# Screening films with (010) faces that contain chlorine by electron affinity

Using GPAW at the HSE06@PBE level, we looked for a crystal among 16 films with (010) faces that contain chlorine whose electron affinity is 4.9 eV, within 0.2 eV, one calculation at a time. The crystal structures had been relaxed beforehand with PBEsol. The band gap of each candidate is already known from earlier calculations:

```
candidate	crystal structure	film	band gap (eV)
SrCl2(010)	Pnnm	10.0 Å	6.42
K4NaCl5(010)	Immm	9.2 Å	6.19
K3S2Cl3O7(010)	–	8 Å, S at the surface	4.72
Si2Ge2Cl(010)	–	13 Å, H-capped, Cl at the surface	0.91
KClO3(010)	–	8 Å, O at the surface	6.78
Si3GeCl(010)	–	13 Å, H-capped, Cl at the surface	1.09
BaCSNCl(010)	P2_1/m	4.6 Å	5.37
ZnCl2(010)	Pna2_1	11.7 Å	5.17
Cs2BrClO6(010)	Cm	6.4 Å	5.94
Sr2CN2Cl2(010)	C2/m	8.5 Å	4.30
K3Se2Cl3O7(010)	–	8 Å, Se at the surface	3.53
PbCl2(010)	Pnma	6.7 Å	3.62
BaPCl(010)	Cc	4.7 Å	2.03
AgBi2S3Cl(010)	P2_1/m	6.0 Å	1.90
RbK5Cl6(010)	C2/m	6.7 Å	5.36
Li4BrCl3(010)	C2/m	9.1 Å	5.88
```

The choice is guided by earlier results for films with (010) faces that contain chlorine: in these, a larger band gap usually comes with a smaller electron affinity.

We began with AgBi2S3Cl(010), which gives 4.2 eV. Below the target, hence a smaller band gap: Si2Ge2Cl(010), with 0.91 eV, gives 5.0 eV. So this is the one, and the search is complete after two runs.